This part of the data set asks which of 16 crystals that contain molybdenum has a mean nearest-neighbour distance of 2.430 Å, within 0.006 Å. The mean nearest-neighbour distance is calculated for one candidate at a time with PBE+D3(BJ) in GPAW 26.7.0. For every candidate, the mean atomic mass is already known. It is given in the following table.

```
candidate     structure  mean atomic mass (u)
NbWMo2S8          P-6m2                 60.43
ReMo3Se7S          P3m1                 88.24
MoGeAs2F4          Amm2                 49.30
MoSnSe4           P-6m2                 88.42
TiMoSe3S           P3m1                 68.80
MoS2           P6_3/mmc                 53.36
TaMoP2Cl2         P-6m2                 68.29
NbMo3SeS7          P3m1                 57.01
Nb2Mo2TeSe6S       P3m1                 84.27
NbW2MoSe5S3          Pm                 87.30
WMoS4              Pmma                 68.01
NbMo3Se5S3           Pm                 72.65
WMoTe2S2           P3m1                 99.85
NbMoS4               Pm                 52.85
Mo3Se2S4             P1                 63.78
Mo4Te5S3             Pm                 93.17
```

Among crystals that contain molybdenum, earlier results suggest that a higher mean atomic mass mostly goes with a larger mean nearest-neighbour distance. The search uses this to choose the next candidate. NbW2MoSe5S3 is calculated first, with a result of 2.462 Å. Too high, so the next choice is Nb2Mo2TeSe6S, whose mean atomic mass is lower (84.27 u). The result is 2.554 Å. Contrary to the rule of thumb, Nb2Mo2TeSe6S moved the result away from the target. The mean atomic mass alone does not decide the outcome, and the search goes on. To bring the result down, the search picks a crystal with a lower mean atomic mass: NbMo3Se5S3 (72.65 u). It gives 2.459 Å. A linear estimate from the last two results places the target near a mean atomic mass of 69.10 u. The closest remaining candidate is TiMoSe3S, at 68.80 u. It gives 2.494 Å. With TiMoSe3S, the result went the wrong way. This shows that the mean atomic mass is not the only factor, and the search continues from here. To bring the result down, the search picks a crystal with a lower mean atomic mass: NbWMo2S8 (60.43 u). It gives 2.417 Å. Drawing a straight line through the last two points gives a mean atomic mass of roughly 61.84 u for the target, and the nearest remaining candidate, Mo3Se2S4 (63.78 u), yields 2.426 Å. This crystal meets the target of 2.430 Å, which ends the search.